The task was to find the biaxial strain in the (111) plane at which the in-plane stress of SrCoO3 (cubic perovskite) reached -7.4 GPa, within 0.7 GPa. This was answered with calculations using PBEsol in GPAW 26.7.0. The available settings were -2, -1, +1 and +2 %, and no runs were made at other values.

The first run, at -1 %, gave -3.6 GPa. Because more stretching needs more tensile stress, a value that was too high pointed towards -2 %. The run at -2 % gave -7.5 GPa. The value fell within the tolerance around the target of -7.4 GPa, which ended the search.